Which of these 12 crystals of three elements has a heat capacity at 300 K of 25.1 J/(K·mol of atoms), within 0.3 J/(K·mol of atoms)? We find out by running PET-OMAD-S in UPET 0.3.1 on one candidate at a time. Here is the mean nearest-neighbour distance for each candidate, taken from earlier calculations.

| candidate | structure | mean nearest-neighbour distance (Å) |
|---|---|---|
| TaInNi2 | Heusler | 2.641 |
| CdHgS2 | P-4m2 | 2.528 |
| CsCaH3 | cubic perovskite | 2.457 |
| MgTi3B8 | P6/mmm | 1.950 |
| Al3As2N | I-4m2 | 2.213 |
| GeSnPb2 | P-4m2 | 2.797 |
| NiCu2Hg | P4/mmm | 2.624 |
| Ca3GeN | Pm-3m | 2.573 |
| Al2GaN3 | I-4m2 | 1.904 |
| TiSnS4 | I-4 | 2.288 |
| KNbO3 | R3m | 2.072 |
| La2PTe | P4/mmm | 3.099 |

Earlier results for crystals of three elements show that those with a larger mean nearest-neighbour distance mostly have a higher heat capacity at 300 K. We use that to pick which candidate to try.

The first candidate is Al3As2N, which gives 21.1 J/(K·mol of atoms). The result is below the target, so we go for a larger mean nearest-neighbour distance. With NiCu2Hg, at 2.624 Å, we get 24.7 J/(K·mol of atoms). If we draw a straight line through the last two points, the target sits near a mean nearest-neighbour distance of 2.670 Å. The closest remaining candidate is TaInNi2, at 2.641 Å, and it gives 24.6 J/(K·mol of atoms). Here TaInNi2 pulls us away from the target, contrary to what mean nearest-neighbour distance suggests. So mean nearest-neighbour distance is not all that matters, and we continue. Since we're below the target, we try GeSnPb2, with its larger mean nearest-neighbour distance of 2.797 Å. It gives 24.3 J/(K·mol of atoms). The rule of thumb fails for GeSnPb2, whose result moves away from the target. We note that mean nearest-neighbour distance isn't all that counts and keep going. Since we're below the target, we try La2PTe, with its larger mean nearest-neighbour distance of 3.099 Å. It gives 25.3 J/(K·mol of atoms). Here we find it: this is the crystal we are after.